Identifying a crystal with a prescribed band gap among crystals that contain oxygen

We searched among 15 crystals that contain oxygen for one with a band gap of 1.3 eV, within 0.2 eV, calculating the band gap with PBE in Quantum ESPRESSO 7.5 for one candidate at a time. Values of the formation energy for all candidates are available from earlier calculations and are listed below.

| candidate | structure | formation energy (eV/atom) |
|---|---|---|
| Li2NbVO6 | Amm2 | -2.371 |
| Sr2CoReO6 | I4/m | -2.063 |
| CsNbO3 | Amm2 | -2.419 |
| YTaO4 | Pbcn | -3.086 |
| CaZr2SnO6 | Pmm2 | -2.808 |
| NaZr2BiO6 | Fm-3m | -2.403 |
| YGa2BiO6 | R3 | -2.043 |
| AlPO4 | P2_1 | -2.616 |
| LuYO3 | R-3c | -3.459 |
| KNiO2 | I-42d | -1.031 |
| SrLi2TaNbO7 | I4mm | -2.751 |
| Li3Ni2SbO6 | C2/m | -1.392 |
| ZrHfO4 | I-4m2 | -3.448 |
| LaLuAl2O6 | R3 | -3.264 |
| Ca2NbAlO6 | P4/mmm | -2.914 |

The choice of candidates was guided by earlier results for crystals that contain oxygen, in which a higher formation energy mostly goes together with a smaller band gap. For the first candidate, ZrHfO4, we obtain a band gap of 4.1 eV. As the value lies above the target, the search continued with Li2NbVO6, which has a higher formation energy of -2.371 eV/atom and gives 2.2 eV. A straight line through the last two results puts the target at a formation energy of about -1.861 eV/atom. Of those left, YGa2BiO6 comes nearest (-2.043 eV/atom), and it gives 2.8 eV. Contrary to the rule of thumb, the result for YGa2BiO6 moved away from the target, indicating that the formation energy is not the sole factor, and the search continued with the remaining candidates. As the value lies above the target, the search continued with Li3Ni2SbO6, which has a higher formation energy of -1.392 eV/atom and gives 1.4 eV. This crystal is therefore the one sought, and the search ended after four runs.